Finding the strain along [0001] under uniaxial stress that gives Al2GaP3 (P3m1) a set band gap

We want to find the strain along [0001] under uniaxial stress at which the band gap of Al2GaP3 (P3m1) reaches 1.400 eV, within 0.006 eV. We answer this with calculations using PBEsol in Quantum ESPRESSO 7.5. The runs are limited to 0, +1, +2 and +3 %.

We begin with a run at 0 %. It gives 1.426 eV. The search started at one end of the range, and the result was too high. That leaves only the settings on one side. I chose +2 % for the next run. The result was 1.357 eV. A linear estimate from the last two runs gives about +0.8 %. The closest setting we have is +1 %. The run there gives 1.397 eV. With +1 % we get 1.397 eV, which meets the target. The search is finished after three runs.